### A search through films that contain selenium for a given ionisation energy

We search 8 films that contain selenium for an ionisation energy of 4.77 eV, within 0.04 eV. Each candidate needs its own calculation. These use BEEF-vdW in VASP. Before these calculations, all structures were relaxed with HSE06. The band gap of each candidate was calculated earlier. The next table gives these values.

```
candidate,crystal structure,film,band gap (eV)
Sr5TeSe4(001),I4/m,12.6 Å,2.317
Ba2HfSe4(100),I4/mmm,12.8 Å,0.778
Mg2Cd3Te3Se2(010),Cm,8.9 Å,1.842
Pb2TeSe(010),C2/m,4.4 Å,1.319
SnPb4TeSe4(010),R3m,8.7 Å,0.943
Zn4CdTe4Se(100),Imm2,8.6 Å,1.659
InHgPSe(11-20),R3m,6.3 Å,1.038
SrAlGaSe4(101),P4/nbm,7.2 Å,1.963
```

Among films that contain selenium, a larger band gap mostly goes with a higher ionisation energy. This is known from earlier results. It guides the choice of candidates.

We start with InHgPSe(11-20). The result is 5.62 eV.

We are above the target. Next is Ba2HfSe4(100), with a smaller band gap of 0.778 eV. Its result is 4.66 eV.

By a straight line through the last two results, we need a band gap of about 0.808 eV. SnPb4TeSe4(010) has 0.943 eV, the nearest value left. Its result is 4.73 eV.

The value agrees with 4.77 eV within the tolerance. So this crystal is the one we wanted.